The target is a density of 4.4 g/cm³, within 0.5 g/cm³. There are 14 crystals of two elements to choose from. Each is calculated in turn with PBE in the unnamed code. The candidates and their known mean atomic masses are listed below.

```
candidate	structure	mean atomic mass (u)
AlO2	P-6m2	19.66
Si3Ge	P-4m2	39.22
GaAs2	fluorite	73.19
WF3	Fm-3m	60.21
TiW2	P6_3/mmc	138.52
Be3S2	Imm2	18.23
CuSn3	Fm-3m	104.92
SiC	P3_221	20.05
SrIr3	Cu3Au type	166.07
TaH4	I4/mmm	37.00
TaH4	R-3m	37.00
Si4C	P6/mmm	24.87
NbSi2	P6_222	49.69
Ti3H2	P-6m2	29.12
```

Among crystals of two elements, a higher mean atomic mass mostly goes with a higher density. This follows from earlier results and guides the search. For Si4C, the first candidate, the calculated density is 2.5 g/cm³. The value falls short of the target. NbSi2, whose mean atomic mass is higher at 49.69 u, is calculated next. It gives 5.6 g/cm³. A linear estimate from the last two results gives a mean atomic mass of about 40.08 u. The closest remaining candidate is Si3Ge, at 39.22 u. It gives 3.1 g/cm³. The screening stops here with no hit. By the guiding rule and the data so far, the mean atomic mass of the wanted crystal should lie between 39.22 u and 49.69 u. Among the untried candidates, none has a mean atomic mass in this window. The closest value came from NbSi2: 5.6 g/cm³.